This entry documents a search for the pressure at which Si3Ge4Sn (Amm2) attains a mean nearest-neighbour distance of 2.401 Å (tolerance 0.002 Å), using PET-MAD-S 1.6 in UPET. Results exist for the settings 0, 1, 2, 3 and 4 GPa only. Intermediate settings were not computed.

Starting at 0 GPa, the value obtained is 2.430 Å. As pressure usually brings the atoms closer together, and the value obtained so far was too high, the search continued with 2 GPa. The result was 2.409 Å. A straight line through the last two runs reaches the target at about 2.8 GPa. The nearest available setting is 3 GPa, which gives 2.400 Å. As the result falls within the tolerance, the search is complete.